**A target change in volume per atom among point defects in crystals that contain copper**

The aim is to find, among 13 point defects in crystals that contain copper, a crystal whose change in volume per atom is 1.0 % within 0.1 %. We calculate one candidate after another, using SevenNet-l3i5+D3(BJ) in SevenNet 0.13.0.

The following table summarises what earlier calculations tell us about the distance to the site's neighbours of each candidate.

| candidate | crystal structure | defect | mean distance to neighbours (Å) |
|---|---|---|---|
| ScIn2Cu3O6 | C2/m | N-doped, cell of 36 atoms | 1.81 |
| Cu6Hg3As4S12 | R3 | P-doped, cell of 25 atoms | 2.32 |
| ScInCu2O4 | P-3m1 | 6.25% N | 1.81 |
| Cu2ZnSnS4 | I-42m | Co-doped, cell of 32 atoms | 2.24 |
| Cu3PS4 | Pmn2_1 | Sb-doped, cell of 32 atoms | 2.52 |
| Ga2CuAgTe2Se2 | C2 | Sb-doped, cell of 40 atoms | 2.59 |
| CdCu2SiSe4 | I-4 | Bi-doped, cell of 32 atoms | 2.81 |
| CuInS2 | P-4m2 | As-doped, cell of 32 atoms | 2.44 |
| ScAlCu2O4 | P-3m1 | F-doped, cell of 32 atoms | 1.91 |
| GaCuSe2 | I-42d | 6.25% Tl | 2.67 |
| CuI | P3m1 | Se-doped, cell of 36 atoms | 2.38 |
| Cu2HgSiSe4 | I-4 | Bi-doped, cell of 32 atoms | 2.74 |
| CuBC4N4 | P-43m | Al-doped, cell of 40 atoms | 1.84 |

For point defects in crystals that contain copper, earlier results suggest that the change in volume per atom is mostly larger where the distance to the site's neighbours is larger. We let this guide the search. Starting with Se-doped CuI, we get -1.4 %. The result is below the target, so we pick a crystal with a larger distance to the site's neighbours. Bi-doped Cu2HgSiSe4, at 2.74 Å, gives 3.3 %. The straight line through the last two results meets the target at a distance to the site's neighbours of about 2.56 Å, so Sb-doped Ga2CuAgTe2Se2, with 2.59 Å, comes next. It gives -0.1 %. A linear estimate from the last two results places the target near a distance to the site's neighbours of 2.64 Å. The closest remaining candidate is GaCuSe2 with 6.25% Tl, at 2.67 Å, which gives 1.0 %. With this result inside the tolerance, the search has found its crystal after four runs.